The aim is to find the pressure at which the band gap of SiO2 (P4_32_12) equals 5.51 eV to within 0.02 eV. I use PBEsol calculations carried out with the unnamed plane-wave code. Only the settings -1, 0, 0.7 and 7.5 GPa could be computed, so the answer has to be chosen from among them.

A first calculation at 0.7 GPa results in 5.62 eV. Since the result is too high and one run does not indicate the direction, I add a run at 7.5 GPa, which gives 5.82 eV.

Following a straight line through the last two runs, the target should lie near -3.04 GPa. The nearest available setting, -1 GPa, gives 5.50 eV. I reach the target at -1 GPa with 5.50 eV, after three runs in total.